The goal is a volume per atom of 32.415 Å³ for MgHgTe2 (I-42d), within 0.100 Å³, by adjusting the pressure. The runs below were done with PBEsol in the unnamed plane-wave code. Only the following settings can be run: 0, 1, 2 and 3 GPa.

The first run, at 3 GPa, gives 31.709 Å³.

Here it helps to recall that pressure lowers the volume per atom. The value is currently too low, so the next run uses 1 GPa and gives 33.084 Å³.

Drawing a straight line through the last two points puts the target near 2.0 GPa. I used 2 GPa, the closest available setting, and got 32.360 Å³.

That falls within the tolerance around the target, which ends the search.